Among 10 crystals of space group C2/m, we look for one whose formation energy equals −1.60 eV/atom, within 0.07 eV/atom, calculating one candidate after another with LDA in GPAW 26.7.0. We already know the mean atomic mass of each candidate. The values follow.

| candidate | mean atomic mass (u) |
|---|---|
| HfTiSi4 | 56.4 |
| Ta5VC6 | 85.6 |
| Sc3Al2InN6 | 32.3 |
| Ge4Te2SeS | 82.1 |
| NbVGa6 | 70.3 |
| Ni2PdPtO4 | 60.4 |
| Hf2Ti3CN4 | 56.9 |
| Nb2W3Mo2 | 132.7 |
| NbAl6Co | 39.2 |
| Na3LuY2S6 | 51.2 |

The choice follows a trend in earlier results for crystals of space group C2/m: where the mean atomic mass is higher, the formation energy is mostly higher as well.

1. We start with Ni2PdPtO4, which gives −0.93 eV/atom.
2. Since the value is too high, the next choice is Sc3Al2InN6, with a lower mean atomic mass of 32.3 u. The calculation returns −1.58 eV/atom.

With −1.58 eV/atom, Sc3Al2InN6 falls within the tolerance, and the search stops after two runs.